### Finding an elastic constant C13 match among crystals that contain zinc

Which of 14 crystals that contain zinc has an elastic constant C13 of 52.49 GPa, within 3.00 GPa? Candidates are calculated one by one with PBEsol+D3 in SIESTA. Volume per atom of the candidates, from earlier calculations:

```
candidate,volume per atom (Å³)
CdZnS2 (P3m1),21.71
ZnIn2SnO6 (R3),12.11
MgZnSe2 (R3m),24.09
ZnCdSe2 (R3m),25.09
ZnGeBr6 (R3),26.59
ZnSiN2 (R3m),10.33
ZnS (wurtzite),18.74
Mg2Zn3O5 (R3m),11.77
Zn4TeS3 (P3m1),20.61
ZnSnSe2 (R3m),25.89
ZnCdSe2 (P3m1),25.09
ZnCd3SeS3 (R3m),23.20
Zn3Te2S (I-4m2),24.00
ZnO (P4_2/mnm),12.13
```

Earlier results for crystals that contain zinc show that a larger volume per atom mostly comes with a lower elastic constant C13. This guides the choice of candidate.

Starting point ZnS, result 65.00 GPa. This is too high, so a crystal with a larger volume per atom comes next: Zn4TeS3, whose volume per atom is 20.61 Å³. It gives 52.31 GPa. This crystal is the one the search was looking for.